The task is to find the biaxial strain in the (001) plane at which Ca3PbF8 (Pm-3m) has a birefringence of -0.006. A deviation of 0.001 is allowed. Each run uses PBEsol in the unnamed plane-wave code. The calculations can be done only at -0.8, 0, +0.8 and +1.6 %.

A first run at 0 % gives 0.000.

This value is too high. One run does not show which way to go. So we make a second run at +0.8 %. It gives -0.006. The result agrees with -0.006 within the tolerance. The search ends after two runs.